### Identifying a crystal with a prescribed Young's modulus among crystals of four elements

To find a crystal among 12 crystals of four elements whose Young's modulus equals 134 GPa within 10 GPa, we calculated the Young's modulus candidate by candidate using PET-MAD-S 1.6+D3(BJ) in UPET 0.3.1.

Earlier calculations provide the volume per atom for each candidate, and these values are collected in the following table.

| candidate | structure | volume per atom (Å³) |
|---|---|---|
| In3SbSe4S2 | Cm | 25.30 |
| WMoTeS3 | Cm | 19.67 |
| Bi4Te2Se3S | C2/m | 30.18 |
| Sc3Al4InN8 | R-3m | 9.77 |
| LuYV2O8 | I-4m2 | 12.93 |
| InSb3Te4Se2 | Pm | 30.43 |
| Zr4HfSn3S16 | C2/m | 22.94 |
| YSc4AlN6 | Pm | 11.33 |
| Zn3Be2SeS4 | R3m | 17.80 |
| Ga3In3Te2Se4 | Cm | 28.83 |
| Cd6Te4SeS | C222 | 31.76 |
| ZrHf3Te3Se5 | Pm | 27.09 |

Earlier results for crystals of four elements show that those with a larger volume per atom mostly have a lower Young's modulus, and this trend guided the choice among the candidates.

We began with Zr4HfSn3S16, for which the calculation yields 53 GPa.

As the value lies below the target, the search continued with WMoTeS3, which has a smaller volume per atom of 19.67 Å³ and gives 81 GPa.

Going by a linear estimate through the last two results, the target lies at a volume per atom near 13.48 Å³. Among the remaining crystals, LuYV2O8 is closest with 12.93 Å³, and it gives 139 GPa.

The crystal thus meets the target of 134 GPa within the tolerance and is the one the search was aimed at.